**A search over strain along [0001] under uniaxial stress for a chosen minimum direct gap of AlGaIn2O6 (P-6m2)**

For AlGaIn2O6 (P-6m2), the question was at which strain along [0001] under uniaxial stress its minimum direct gap would equal 3.654 eV, to within 0.005 eV. Runs with HSE06@PBE in GPAW were made to answer it. Relaxation of the crystal structures had been carried out beforehand with PBEsol. The calculations were restricted to the settings 0, +0.8, +1.6 and +2.4 %, and no other values were accessible.

The first run, at 0 %, gave 3.767 eV. Since the first run was at the limit of the range and gave too high a value, every remaining candidate lay on one side of it. The following run used +0.8 % and returned 3.731 eV. A straight line through the last two runs reached the target at about +2.51 %. The nearest available setting was +2.4 %, which gave 3.657 eV. Since this fell within the tolerance, the search stopped after three runs.